Which share of Zn replaced by Mg brings Zn4SeS3 (Amm2) to the target lattice parameter c?

We want the share of Zn replaced by Mg that brings the lattice parameter c of Zn4SeS3 (Amm2) to 11.416 Å, allowing 0.020 Å either way. Calculations with PBE in VASP 6.6.1 settle this. Calculations are only available at the following settings: 0, 25, 50 and 75 %.

The starting point is 25 %, with a result of 11.165 Å. That is too low, and one run does not tell us which way to go, so we try a second run at 50 %. It gives 11.313 Å. A straight line through the last two runs reaches the target at about 67 %. The nearest available setting is 75 %, which gives 11.407 Å. This meets the target of 11.416 Å within the tolerance, so no further runs are needed.